A value of the share of Te replaced by Se is sought for which Mo4Te5S3 (Pm) has a lattice parameter a of 5.81 Å, within 0.01 Å. The lattice parameter a is calculated with rev-vdW-DF2 using VASP. No settings other than 0, 20, 60, 80 and 100 % are available for runs.

At 0 %, a value of 5.85 Å is obtained. The first run was made at an extreme of the available settings, and the value obtained was too high. Only the settings on one side therefore remain, and 60 % is taken next. It gives 5.71 Å.

A straight line through the last two runs reaches the target at about 17 %. The nearest available setting, 20 %, gives 5.81 Å. The result agrees with the target, 5.81 Å, to within the tolerance. The search is therefore stopped.

All runs are summarised in the following table, in chronological order.

```
share replaced (%)  a (Å)
0                    5.85
60                   5.71
20                   5.81
```